**Setting the lattice parameter c of LiTa2AgO6 (Cmmm) by way of the pressure**

The target for LiTa2AgO6 (Cmmm) is a lattice parameter c of 3.962 Å, within 0.003 Å. The setting to find is the pressure, and PBE calculations in VASP are used for it. The choice is limited to 0, 3, 6 and 12 GPa. Settings in between can't be run.

Run one is at 0 GPa and yields 3.976 Å. The value so far is too high. Since pressure usually shortens the lattice parameters, the next setting to try is 6 GPa. It gives 3.945 Å. A linear estimate from the last two points puts the target near 2.7 GPa. We run the closest available setting, 3 GPa, and get 3.960 Å. That matches 3.962 Å within the tolerance, so no more runs are needed.

Every calculation mentioned above appears below, in running order.

| pressure (GPa) | c (Å) |
|---|---|
| 0 | 3.976 |
| 6 | 3.945 |
| 3 | 3.960 |